Among 11 crystals that contain tin, I wanted to find one with a minimum direct gap of 1.228 eV, allowing 0.100 eV. Rather than calculating all of them, I computed the minimum direct gap with LAK in VASP 6.6.1 for one candidate after another. Before these calculations, I relaxed the structures with a different method, PBE. I list here the mean atomic mass of the candidates, a quantity already available for all of them.

```
candidate   structure  mean atomic mass (u)
Zn2SiSnN4          Pc                 41.70
TiSnPb2O6        I4/m                 67.70
SnPbTeSe          R3m                133.12
Ba2TiSnO6        Amm2                 53.72
Si4SnC5           R3m                 29.11
Ge3SnSe2S2       Imm2                 69.83
SnSiO4           Pmma                 35.13
SnPbB12        P4/mmm                 32.55
Ca2ZrSnO6        Amm2                 38.61
HfGeSn2N4          Cm                 68.07
Cd3Sn3Se5S       P3m1                 93.36
```

For crystals that contain tin, previous results indicate that the minimum direct gap is mostly smaller when the mean atomic mass is higher. This tells me which candidate to take next.

The first candidate is Zn2SiSnN4, with a minimum direct gap of 1.906 eV. Since the value exceeds the target, the next candidate should have a higher mean atomic mass. I chose HfGeSn2N4 (68.07 u) and obtained 2.039 eV. Against the tendency I had assumed, HfGeSn2N4 moves the value away from the target. This shows that the mean atomic mass does not determine everything. The search continues. Since the value exceeds the target, the next candidate should have a higher mean atomic mass. I chose Cd3Sn3Se5S (93.36 u) and obtained 1.153 eV. This crystal is the one sought, and three runs were enough to find it.